The task is to identify which of 14 crystals that contain antimony reaches a mean nearest-neighbour distance of 2.49 Å within 0.03 Å. Calculations with PET-OMat-S in UPET treat one candidate at a time.

The following table gives the known mean atomic mass of every candidate.

```
candidate              mean atomic mass (u)
Al2GaIn3Sb3As3 (P31m)                 88.18
In4Bi3Sb (Pmma)                      151.00
In3Sb2As (P3m1)                      110.48
Al4SbAsP2 (R3m)                       45.82
Ta2Ge2BiSb (P4mm)                    139.65
KSbSe2 (P2/c)                         79.70
CdCo2Sb2P6O24 (R-3)                   29.82
In4SbAs3 (I-42m)                     100.73
InB3Sb4 (Pmm2)                        79.29
AlGa6Sb7 (R3m)                        92.69
Al3Ga3Sb4As2 (Pmm2)                   77.25
Mn2Co2SbAs (P-4m2)                    70.74
B4Sb2PN (R3m)                         41.47
Al3In2SbAs4 (R3m)                     73.20
```

Within crystals that contain antimony, earlier results link a higher mean atomic mass to a larger mean nearest-neighbour distance in most cases. The candidates are chosen accordingly. The search starts with In4Bi3Sb, whose mean nearest-neighbour distance comes out as 3.09 Å. Too high a value calls for a lower mean atomic mass, so AlGa6Sb7 (92.69 u) follows. It gives 2.69 Å. A straight line through the previous two results reaches the target at a mean atomic mass of about 63.54 u. Calculating Mn2Co2SbAs, the closest remaining candidate at 70.74 u, gives 2.43 Å. A linear estimate from the last two results puts the target near a mean atomic mass of 75.81 u. The nearest remaining candidate is Al3Ga3Sb4As2 (77.25 u), which yields 2.60 Å. Because the result is too high, Al3In2SbAs4 is calculated next. Its mean atomic mass of 73.20 u is lower, and it yields 2.53 Å. No untried candidate has a mean atomic mass between 70.74 u and 73.20 u, which is the range that the guiding rule and the results so far indicate for the wanted crystal. The search therefore stops at this point. Its closest result was the value of 2.53 Å for Al3In2SbAs4.